Using UPET with PET-OMat-S, runs for ZnHgTeSe (P3m1) at different values of biaxial strain in the (11-20) plane are made until the density comes within 0.02 g/cm³ of 6.40 g/cm³. Only -1.5, 0, +1.5 and +3 % are available as settings for the runs.

At 0 %, the first calculation returns 6.52 g/cm³.
Because stretching a crystal usually lowers its density, a value that is too high means stepping toward +3 %. Result: 6.29 g/cm³.
Drawing a straight line through the two latest results puts the target at about +1.6 %, so +1.5 % is used as the nearest available setting. Result: 6.41 g/cm³.
That is within tolerance, so the search stops here.

Runs so far, in chronological order:

| strain (%) | density (g/cm³) |
|---|---|
| 0 | 6.52 |
| 3 | 6.29 |
| 1.5 | 6.41 |